A crystal with a set electron affinity among films that contain fluorine

Search over 9 films that contain fluorine. Target electron affinity: 3.4 eV within 0.1 eV. Each candidate is a separate PBE calculation in GPAW.

For each candidate, the mean nearest-neighbour distance is already known from earlier calculations. The values are:

```json
[
  {"candidate": "BaCaF4(11-20)", "crystal structure": "R-3m", "film": "6.3 Å", "mean nearest-neighbour distance (Å)": 2.3929},
  {"candidate": "Cs2IF(11-20)", "crystal structure": "R-3m", "film": "4.8 Å", "mean nearest-neighbour distance (Å)": 3.0611},
  {"candidate": "CaCdF4(100)", "crystal structure": "Pmmn", "film": "3.9 Å", "mean nearest-neighbour distance (Å)": 2.2437},
  {"candidate": "Al4As3F3(010)", "crystal structure": "Cm", "film": "5.9 Å", "mean nearest-neighbour distance (Å)": 2.0737},
  {"candidate": "BaSrF4(11-20)", "crystal structure": "R-3m", "film": "6.5 Å", "mean nearest-neighbour distance (Å)": 2.5171},
  {"candidate": "Na2ClF(110)", "crystal structure": "P4/mmm", "film": "10.6 Å", "mean nearest-neighbour distance (Å)": 2.4785},
  {"candidate": "CsNaF2(11-20)", "crystal structure": "R-3m", "film": "9.5 Å", "mean nearest-neighbour distance (Å)": 2.4263},
  {"candidate": "PbF2(111)", "crystal structure": "fluorite", "film": "10.4 Å", "mean nearest-neighbour distance (Å)": 2.5154},
  {"candidate": "CdF2(111)", "crystal structure": "fluorite", "film": "19.0 Å", "mean nearest-neighbour distance (Å)": 2.3710}
]
```

Guide for this search: among films that contain fluorine, those with a larger mean nearest-neighbour distance mostly have a smaller electron affinity. This comes from earlier results.

Starting candidate: Al4As3F3(010), with 4.4 eV. The value is too high, so the search moves to a larger mean nearest-neighbour distance. CaCdF4(100) has 2.2437 Å, and its result is 3.3 eV. This crystal fits. The search is complete after two runs.